### The biaxial strain in the (001) plane at which TiRh (P4/mmm) attains a chosen density of states near the Fermi level

Using FLEUR with PBEsol, we looked for the biaxial strain in the (001) plane at which TiRh (P4/mmm) attains a density of states near the Fermi level of 1.19 states/eV per atom, accepting results within 0.01 states/eV per atom. We used structures that had previously been relaxed with r2SCAN. Runs are available at -2, -1, 0, +1 and +2 % and at no other settings.

A first run at 0 % returns 1.25 states/eV per atom. The result is above the target, but from one run the direction to take is unclear. A run at -1 % gives 1.21 states/eV per atom. The result moved toward the target without reaching it, so the next run goes further, to -2 %. It yields 1.19 states/eV per atom. That result lies within the tolerance, and no further runs were needed. The search took three runs in total.